**Screening crystals of space group Ccce by lattice parameter a**

The lattice parameter a of 10 crystals of space group Ccce is not yet known. One with 6.71 Å, within 0.05 Å, is wanted. They are calculated one at a time with PET-OMAD-S in UPET 0.3.1. Known beforehand is the mean atomic mass of every candidate:

```
candidate  mean atomic mass (u)
PdPb4                       187
PtSn4                       134
PtSi4                        61
In4Cu                       105
AuBi4                       207
AgSn4                       117
ZnAl4                        35
Al4Cu                        34
PdSn4                       116
La2WO6                       62
```

The candidates are crystals of space group Ccce. In earlier results for such crystals, a higher mean atomic mass mostly went with a larger lattice parameter a. This rule guides the search.

1. The first calculation, for La2WO6, gives 5.86 Å.
2. This is below the target. A candidate with a higher mean atomic mass is needed, and PdPb4 (187 u) is chosen. It gives 6.70 Å.

This crystal is the one sought. No further candidates need checking.